Searching crystals of space group R3m for a target Young's modulus

The task is to identify which of 10 crystals of space group R3m reaches a Young's modulus of 150 GPa within 8 GPa. Calculations with PET-OMat-S in UPET treat one candidate at a time. The volume per atom of the candidates, as obtained in earlier calculations, is summarised in the following table.

```
candidate,volume per atom (Å³)
Fe3SiSn,14.357
Al3Ga4Sb7,30.102
MnFe2Co,10.357
GaIn4Sb3P2,31.013
FeNi2Pt,12.552
Mg2ZnNiSn2,20.613
Cd4Te2SeS,32.015
Ti4MoCN4,9.816
Al7Sb2As2P3,24.063
Al2Ni2Cu3,12.356
```

For crystals of space group R3m, earlier results indicate that the volume per atom and the Young's modulus mostly move in opposite directions: a larger volume per atom tends to accompany a smaller value of Young's modulus. The choice of candidates follows this.

The first candidate is FeNi2Pt, with a Young's modulus of 224 GPa. Because the result is too high, Mg2ZnNiSn2 is calculated next. Its volume per atom of 20.613 Å³ is larger, and it yields 73 GPa. A linear estimate from the last two results puts the target near a volume per atom of 16.502 Å³. The nearest remaining candidate is Fe3SiSn (14.357 Å³), which yields 149 GPa. With this result the search for a crystal matching 150 GPa is complete.